Setting the biaxial strain in the (001) plane to reach a chosen density in Si13Ge (Cm)

The task is to set the biaxial strain in the (001) plane so that the density of Si13Ge (Cm) is 2.560 g/cm³, give or take 0.007 g/cm³. We use MACE-MPA-0 calculations in MACE 0.3.16. Only the following settings are possible for the runs: -4.5, -3, -1.5 and 0 %.

We start at 0 %. The result is 2.518 g/cm³. The value so far is too low. We know that stretching a crystal usually lowers its density. So the next run used −1.5 %. It gave 2.563 g/cm³. This is within the tolerance, and the search is finished. An interpolation between the runs puts the exact value of 2.560 g/cm³ at about −1.40 %.